A survey of crystals of space group I4/mmm in search of a wanted effective electron mass

The question here is which of 10 crystals of space group I4/mmm has an effective electron mass of 0.13 mₑ, within 0.02 mₑ. The effective electron mass is calculated with r2SCAN in VASP, one candidate at a time. We begin from the band gap of each candidate, known from earlier calculations and shown in the table below.

```
candidate      band gap (eV)
Ca2PbO4                1.922
Sr2ZnP2                0.748
SrO2                   3.494
K4Br2O                 1.386
Sr2ZnN2                1.099
Cs2Pb2I5Br             1.733
K3ScCl4F2              4.906
Ca2SiO4                4.880
Cs2GeSnBr2Cl4          0.679
Li2CN2                 4.072
```

In earlier results for crystals of space group I4/mmm, the band gap and the effective electron mass mostly rise together, those with a larger band gap having a larger effective electron mass. We follow this trend in choosing.

A first calculation for Sr2ZnP2 yields an effective electron mass of 0.46 mₑ. The value lies above the target, so the next candidate should have a smaller band gap. We choose Cs2GeSnBr2Cl4 (0.679 eV) and obtain 0.12 mₑ. It matches the target of 0.13 mₑ, and the search stops with this crystal.